Which of 8 crystals of space group Pmn2_1 has a transverse speed of sound of 1.73 km/s, within 0.06 km/s? Candidates are calculated one after another with LDA in CP2K 2026.2.

The table lists the candidates with their known mean atomic masses.

| candidate | mean atomic mass (u) |
|---|---|
| GaAlSb2 | 85.06 |
| Cd2TeS | 96.12 |
| Cd2SeS | 83.96 |
| In2TeS | 97.32 |
| Ge7C | 65.05 |
| Al2SbAs | 62.66 |
| Cd2TeSe | 107.85 |
| Al2AsP | 39.96 |

Among crystals of space group Pmn2_1, a higher mean atomic mass has mostly gone with a lower transverse speed of sound in earlier results, and the search uses this to choose. For Al2AsP, the first candidate, the calculation gives 3.83 km/s. Since the result exceeds the target, In2TeS follows, its mean atomic mass being higher at 97.32 u. The result is 1.76 km/s. This is the crystal the search was looking for, found after two runs.